# Screening crystals that contain lithium for a target longitudinal speed of sound

The task is to find which of 9 crystals that contain lithium has a longitudinal speed of sound of 4.99 km/s, within 0.06 km/s. The longitudinal speed of sound is calculated for one candidate at a time with MACE-MPA-0 in MACE. Known values of the mean atomic mass are available for all candidates and are given in the following table.

```
candidate          mean atomic mass (u)
LiCuOs2O6 (R32)                   54.69
NaLiAg8Cl10 (P-1)                 62.37
LiSn2BiO6 (R3)                    54.93
NaLi3Nb4N8 (R-3m)                 32.97
LiAl3 (I4/mmm)                    21.97
Li2CS3 (P6_3/mcm)                 20.35
Li2ZrMoO6 (R3)                    29.70
Li4GeSn3N4O4 (P1)                 36.03
Li6FeCl8 (Fm-3m)                  25.41
```

Among crystals that contain lithium, a higher mean atomic mass has in earlier results mostly gone with a lower longitudinal speed of sound, and the choice is made accordingly. For the first candidate, Li2ZrMoO6, the longitudinal speed of sound comes out as 6.31 km/s. With the value too high, the next choice is LiCuOs2O6, whose mean atomic mass of 54.69 u is higher. The calculation gives 5.64 km/s. The result is too high. The next candidate therefore has a higher mean atomic mass: NaLiAg8Cl10, at 62.37 u, which gives 3.05 km/s. The last two results, taken on a straight line, reach the target at a mean atomic mass of approximately 56.62 u. The candidate closest to this value is LiSn2BiO6 (54.93 u), for which the result is 5.01 km/s. The value is within the tolerance of the target, so this is the crystal that was looked for, and four runs were needed.